The biaxial strain in the (11-20) plane at which TiVC2 (R-3m) has a volume per atom of 9.399 Å³ (tolerance 0.020 Å³) is determined from a series of PBE calculations with VASP. Calculations are available only at -3, -2, -1 and 0 %.

The search begins at 0 % with a result of 9.534 Å³.

The result is too high. The next setting, -1 %, was taken on the side indicated by the fact that stretching a crystal usually gives it more volume. It gave 9.396 Å³. This meets the target within the tolerance. No further runs were made.